Biaxial strain in the (010) plane as a control parameter for the density of Cu2SiS3 (Cmc2_1)

At which biaxial strain in the (010) plane does the density of Cu2SiS3 (Cmc2_1) come to 3.949 g/cm³, within 0.007 g/cm³? This is determined from r2SCAN-L calculations carried out in VASP 6.6.1. Calculations can be carried out only at 0, +0.75, +1.5 and +2.25 %.

The search begins at 0 %, where the value is 3.966 g/cm³.

The current value is too high. It is known that stretching a crystal usually lowers its density. The search therefore moves to +1.5 %, which yields 3.899 g/cm³.

The results at 0 % and +1.5 % lie on opposite sides of the target. At +0.75 %, between these two settings, the value is 3.933 g/cm³.

The available settings do not include one that reaches 3.949 g/cm³ within the tolerance. The results for the neighbouring settings 0 % and +0.75 % lie on either side of it, with +0.75 % the closer at 3.933 g/cm³. Linear interpolation between these results gives about +0.39 %.

A complete record of the runs described above, in the order in which they were made, is given in the following table.

```
strain (%),density (g/cm³)
0,3.966
1.5,3.899
0.75,3.933
```